## Volume per atom as a selection criterion for crystals of space group Cmmm

Problem: from 12 crystals of space group Cmmm, find a crystal with a volume per atom of 9.9 Å³ (tolerance 0.5 Å³). The volume per atom is computed with PET-OMat-S in UPET for one candidate at a time.

For all candidates the mean atomic mass is known in advance:

```
candidate  mean atomic mass (u)
InAlN2                    42.45
HfTi3N4                   47.26
ZrCr3N4                   37.91
SnPb3Te4                 156.34
TaBrN                     91.62
SrAl3Ga                   47.66
IrW                      188.03
TiTa2NbC4                 68.84
CoNiF4                    32.27
Si3SnO8                   27.58
MnNi9Pt2                  81.11
AlNiCu2                   53.19
```

The choice is guided by a trend seen in earlier results for crystals of space group Cmmm: where the mean atomic mass is higher, the volume per atom is mostly larger.

The search begins with InAlN2, and the result is 10.8 Å³.

A candidate with a lower mean atomic mass should bring the value down. The next one is ZrCr3N4, whose mean atomic mass is 37.91 u, and it gives 9.8 Å³.

With a result this close to 9.9 Å³, this crystal is the one looked for, and the search is complete.